### Search over share of Mg replaced by Zn for a target volume per atom in Mg3As2P4 (P-43m)

Calculations with LDA in VASP serve to locate the share of Mg replaced by Zn at which Mg3As2P4 (P-43m) reaches a volume per atom of 20.26 Å³, within 0.10 Å³. The available settings were limited to 0, 33.3, 66.7 and 100 %.

At 33.3 %, the first run yields 21.02 Å³. This is too high, and one run does not show which way to go, so a second run is made at 0 %. It gives 21.76 Å³. Linear estimation from the last two runs gives about 67 %. At 66.7 %, the closest setting available, the result is 20.32 Å³. With this value inside the tolerance, the search stops after three runs.